Finding the pressure that gives RbCl (rock salt) a chosen longitudinal speed of sound

Runs with PET-OMAD-S in UPET 0.3.1 are used to find the pressure that brings the longitudinal speed of sound of RbCl (rock salt) to 3.326 km/s, within 0.020 km/s. The choice is limited to 0, 0.5, 1 and 2 GPa, since runs are possible only there.

The search starts at 0.5 GPa, which gives 3.188 km/s.

This is too low, and one run does not show which way to go, so a second run follows at 1 GPa. It gives 3.326 km/s. The search therefore ends, since the result is within the tolerance.